We used VASP with PBEsol to work out which biaxial strain in the (001) plane gave Sr (bcc) a volume per atom of 51.607 Å³, allowing 0.030 Å³ either way. Only the settings -0.8, 0, +0.8 and +1.6 % are admissible for the calculations.

At 0 %, the starting point, the calculation gave 51.154 Å³.

At this point the value was too low. We knew that stretching a crystal usually gives it more volume, so we moved to +0.8 %, which gave 51.343 Å³.

We drew a straight line through the last two points, which hit the target near +1.92 %. We ran at +1.6 %, the closest setting we had, and got 51.602 Å³.

That landed within the tolerance, which ended the search.